For SrMg2As2 (P-3m1), the thickness of a film with (11-20) faces giving an ionisation energy of 4.268 eV, within 0.002 eV, was sought. The runs used PBEsol in the unnamed plane-wave code. Runs were available for 4.4, 8.8, 13.2 and 17.6 Å, and only for these.

A first run was made at 8.8 Å. It gave 4.282 eV. The value was above the target. With one run only the direction was unknown, so 13.2 Å was tried next, giving 4.269 eV. The search ended here, since the result was within the tolerance.